We had 12 crystals that contain titanium and wanted one with a shear modulus of 25.27 GPa, give or take 5.00 GPa. Each candidate took its own PBEsol calculation in the unnamed plane-wave code, one after the other. Here is the formation energy for each candidate, as known from earlier calculations.

\begin{tabular}{lrr}
\hline
candidate & structure & formation energy (eV/atom) \\
\hline
HfTi2VN4 & Pmm2 & -1.623 \\
Ti3Mo3C2N4 & P-3m1 & -0.710 \\
TiO2 & Pa-3 & -2.915 \\
TiMoC & I4\_1md & -0.452 \\
Hf2TiSiO8 & I-4m2 & -3.236 \\
ScTiSi & P4/nmm & -0.739 \\
TiNbAlW & P4mm & -0.229 \\
LiTi2 & P6\_3/mmc & 0.425 \\
TiNbCN & P4mm & -1.187 \\
TiAlWMo & P4mm & -0.198 \\
TiTa3Si2 & Fmm2 & -0.655 \\
TiCoAg2 & P4mm & -0.035 \\
\hline
\end{tabular}

Among crystals that contain titanium, earlier results showed a higher formation energy mostly going with a lower shear modulus, and that guided which candidate we picked.

The first candidate was ScTiSi, and its shear modulus came out as 51.61 GPa. Since the result was above the target, we moved to a higher formation energy and took TiAlWMo (−0.198 eV/atom), which gave 96.09 GPa. This time the rule of thumb failed. TiAlWMo took us further from the target, so the formation energy was not all that counted. We kept going. To bring the value down, the next pick had a higher formation energy. It was LiTi2, whose formation energy was 0.425 eV/atom, and the result was 27.62 GPa. That matched the target of 25.27 GPa, and the search ended after three runs.